Candidates among crystals that contain tantalum with a prescribed maximum zone-centre phonon frequency without LO shift

A crystal with a maximum zone-centre phonon frequency without LO shift of 391.23 cm⁻¹, to within 20.00 cm⁻¹, is to be found among 13 crystals that contain tantalum. Each candidate is calculated in turn with PET-OMAD-S in UPET.

For each candidate, the volume per atom had already been calculated. These values are collected in the table below.

```
candidate          volume per atom (Å³)
Ta6AlSnC4 (P-6m2)                  13.5
TiTaSiGe (Pmm2)                    15.6
Ta2VSi6 (C222)                     13.8
TiTaAlW (F-43m)                    16.0
Li2TaVS6 (R3)                      17.6
TaNbN (P3m1)                       13.2
TiTa2N (P4/nmm)                    13.8
TiTa2C3 (Immm)                     10.6
TaVMoP3 (P-6)                      14.1
Ta2HgMo (Heusler)                  17.4
TaNb5P6 (Pmm2)                     15.5
Ta2NbWGe8 (Pmmm)                   15.7
Sc3Ta2 (P3m1)                      20.3
```

For crystals that contain tantalum, earlier results indicate that the maximum zone-centre phonon frequency without LO shift mostly falls as the volume per atom rises. Candidates were therefore chosen on this basis.

The calculation for the first candidate, TiTaAlW, yields 318.96 cm⁻¹. The last value lies below the target. Moving to a smaller volume per atom, TaNb5P6 (15.5 Å³) is calculated, and 387.89 cm⁻¹ is obtained. The target 391.23 cm⁻¹ is thereby met, so this crystal was taken as the one looked for.